A prescribed density for Al4CoRh2Ru (P4mm) and the biaxial strain in the (001) plane required to reach it

The biaxial strain in the (001) plane at which the density of Al4CoRh2Ru (P4mm) attains 7.82 g/cm³, to within 0.01 g/cm³, is to be determined. For this purpose, calculations are carried out with PBEsol using VASP. The settings open to calculation are restricted to -2.25, -1.5, -0.75 and 0 %.

At 0 %, the first run yields 7.74 g/cm³. Because the current result is too low and stretching a crystal usually lowers its density, the search proceeds to −1.5 %. The value found there is 7.89 g/cm³.

A straight line through the last two runs reaches the target at about −0.80 %. The nearest available setting is −0.75 %, which gives 7.82 g/cm³. This value lies within the tolerance of the target, so the search is concluded after three runs.